One by one, 11 films with (001) faces that contain cadmium can be calculated with PBE in VASP 6.6.1. The question is which of them has a surface energy of 0.53 J/m², within 0.03 J/m². The table shows the mean nearest-neighbour distance for every candidate, taken from earlier calculations.

```json
[
  {"candidate": "Y2ZrCdO6(001)", "crystal structure": "P2_1/c", "film": "11.5 Å", "mean nearest-neighbour distance (Å)": 2.1193},
  {"candidate": "CdSnO3(001)", "crystal structure": "Pnma", "film": "5.6 Å", "mean nearest-neighbour distance (Å)": 2.0846},
  {"candidate": "Cd2P3Cl(001)", "crystal structure": "C2/c", "film": "11.3 Å", "mean nearest-neighbour distance (Å)": 2.4104},
  {"candidate": "CdO(001)", "crystal structure": "rock salt", "film": "7.2 Å", "mean nearest-neighbour distance (Å)": 2.3832},
  {"candidate": "HfCdO3(001)", "crystal structure": "C2/m", "film": "14.1 Å", "mean nearest-neighbour distance (Å)": 2.0653},
  {"candidate": "CdSe2(001)", "crystal structure": "Pa-3", "film": "13.5 Å", "mean nearest-neighbour distance (Å)": 2.5269},
  {"candidate": "CdSe(001)", "crystal structure": "rock salt", "film": "14.3 Å", "mean nearest-neighbour distance (Å)": 2.8158},
  {"candidate": "Mg2Cd(001)", "crystal structure": "Cmcm", "film": "10.1 Å", "mean nearest-neighbour distance (Å)": 3.0821},
  {"candidate": "CdSb4(001)", "crystal structure": "P2_1/c", "film": "13.6 Å", "mean nearest-neighbour distance (Å)": 2.8511},
  {"candidate": "CdAg2(001)", "crystal structure": "Immm", "film": "9.0 Å", "mean nearest-neighbour distance (Å)": 2.8880},
  {"candidate": "CdNiSb4(001)", "crystal structure": "P2_1/c", "film": "9.9 Å", "mean nearest-neighbour distance (Å)": 2.6422}
]
```

Among films with (001) faces that contain cadmium, a larger mean nearest-neighbour distance has mostly gone with a lower surface energy in earlier results, and the search uses this to pick candidates. Calculated first, CdSb4(001) yields a surface energy of 0.29 J/m². Since the result is too low, the search turns to CdNiSb4(001), whose mean nearest-neighbour distance is smaller at 2.6422 Å. Its result is 0.27 J/m². The result for CdNiSb4(001) moved away from the target, against the rule of thumb, so mean nearest-neighbour distance is not all that counts. The search continues. Since the result is too low, the search turns to CdO(001), whose mean nearest-neighbour distance is smaller at 2.3832 Å. Its result is 0.55 J/m². The value lies within the tolerance, which makes this crystal the answer to the search.